**How the share of As replaced by Sb sets the lattice parameter c of Ga4In2As5P (Pm)**

The aim here is to find the share of As replaced by Sb at which Ga4In2As5P (Pm) has a lattice parameter c of 10.781 Å, give or take 0.030 Å, using calculations with SevenNet-l3i5 in SevenNet. Only certain settings are open to the calculations here, namely 0, 20, 60, 80 and 100 %.

A first calculation at 0 % comes out at 10.130 Å.
The search began at an extreme setting, and the result came out too low. That leaves settings on one side only. Trying 60 % next gives 10.522 Å.
On a straight line through the last two points, the target falls at about 100 %. The closest setting we can use is 100 %, and it yields 10.765 Å.
This falls within the tolerance of the target, and the search ends after three runs.